## The mean nearest-neighbour distance of crystals that contain tin and the search for a target value

For a set of 12 crystals that contain tin, the task is to find one with a mean nearest-neighbour distance of 2.5360 Å, within 0.0400 Å. Candidates are calculated one by one with r2SCAN in the unnamed code.

Each candidate's mean atomic mass is known in advance and is given in the following table.

```json
[
  {"candidate": "SnSiO4", "structure": "Pc", "mean atomic mass (u)": 35},
  {"candidate": "NbSn3S8", "structure": "R-3m", "mean atomic mass (u)": 59},
  {"candidate": "YAuSn", "structure": "P6_3mc", "mean atomic mass (u)": 135},
  {"candidate": "MgZnSn2O6", "structure": "R3", "mean atomic mass (u)": 42},
  {"candidate": "ZrSnPb2O6", "structure": "Amm2", "mean atomic mass (u)": 72},
  {"candidate": "Ni2CuSn", "structure": "P3m1", "mean atomic mass (u)": 75},
  {"candidate": "BaTi2SnO7", "structure": "Imma", "mean atomic mass (u)": 42},
  {"candidate": "InAg6Sn", "structure": "Fm-3m", "mean atomic mass (u)": 110},
  {"candidate": "SnO2", "structure": "C222_1", "mean atomic mass (u)": 50},
  {"candidate": "Sn2TeSe", "structure": "P4/mmm", "mean atomic mass (u)": 111},
  {"candidate": "CdCu2SnTe4", "structure": "P1", "mean atomic mass (u)": 109},
  {"candidate": "Cd2SnO4", "structure": "spinel", "mean atomic mass (u)": 58}
]
```

Earlier results for crystals that contain tin show that those with a higher mean atomic mass mostly have a larger mean nearest-neighbour distance. This was used to guide the choice of the next candidate. For the first candidate, Sn2TeSe, the result is 3.0983 Å. The value lies above the target. The next candidate, ZrSnPb2O6, has a lower mean atomic mass of 72 u and gives 2.1368 Å. The result is below the target, so we choose a crystal with a higher mean atomic mass, namely CdCu2SnTe4 (109 u). It gives 2.6257 Å. Too high, so a crystal with a lower mean atomic mass is tried: Ni2CuSn, at 75 u, which gives 2.5354 Å. This crystal meets the target within the tolerance, which ended the search after four runs.